We look for a maximum atomic spin moment of 3.7 μB, within 0.1 μB, among 10 films that contain palladium. The maximum atomic spin moment is calculated with LDA in SIESTA, one candidate at a time. Before these calculations, the structures had been relaxed with PBEsol.

The table below lists the density of states near the Fermi level for every candidate, taken from earlier calculations.

```
candidate       crystal structure                     film  DOS within 0.2 eV of the Fermi level (states/eV per atom)
Co4Pd3(100)                     –  10 Å, Pd at the surface                                                        1.1
Ni3Pd(110)                   Pmmm                    6.2 Å                                                        1.9
MnPdTe2(10-10)              P-3m1                    7.1 Å                                                        0.6
FePd(11-20)                  R-3m                    4.0 Å                                                        1.0
NiPdPt(0001)                    –  13 Å, Pd at the surface                                                        1.7
MnFeNiPd(110)                Pmm2                    4.3 Å                                                        0.9
Co4Pd2Pt(100)                   –  10 Å, Pt at the surface                                                        1.1
Co4NiPd2(100)                   –  10 Å, Ni at the surface                                                        1.2
Co4Pd2Ir(100)                   –  10 Å, Ir at the surface                                                        1.2
Co3Pd(100)                   Imm2                    3.9 Å                                                        1.3
```

Earlier results for films that contain palladium show that those with a higher density of states near the Fermi level mostly have a smaller maximum atomic spin moment. We use this to guide the choice.

Our first calculation is for Co4Pd2Ir(100). It gives 1.8 μB. This is too low, so we go to a crystal with a lower density of states near the Fermi level. That is MnPdTe2(10-10), with 0.6 states/eV per atom. Its result is 3.7 μB. It meets the target within the tolerance. We have found our crystal.